**A target density among crystals that contain silicon**

Using PBE in VASP, we calculate the density of 12 crystals that contain silicon one at a time until one comes to 6.3 g/cm³, within 0.2 g/cm³.

As a guide, the following table lists the mean atomic mass of each candidate, which is known beforehand.

| candidate | structure | mean atomic mass (u) |
|---|---|---|
| SiGeO4 | P6_3mc | 27.5 |
| CoRu3Si4 | P4/mmm | 59.3 |
| Si5P | P-6m2 | 28.6 |
| Ti2TaSi3 | P6/mmm | 60.2 |
| Ti3MoSi8 | P4/mmm | 38.7 |
| BaSi | Cmcm | 82.7 |
| ScSiS4 | P4/mmm | 33.5 |
| TiSiTe4 | F-43m | 97.7 |
| ScSi2 | P4/mmm | 33.7 |
| Al2SiO | P6/mmm | 24.5 |
| LiSi2N2 | Cmmm | 18.2 |
| Si4Se | P-6m2 | 38.3 |

In earlier results for crystals that contain silicon, candidates with a higher mean atomic mass have mostly had a higher density, which points the search in a useful direction.

1. The first candidate is Ti3MoSi8, with a density of 4.6 g/cm³.
2. That is too low, so next we take a crystal with a higher mean atomic mass: Ti2TaSi3, whose mean atomic mass is 60.2 u. It gives 6.4 g/cm³.

Since the result lies within the tolerance, this is the crystal sought and no further candidates need checking.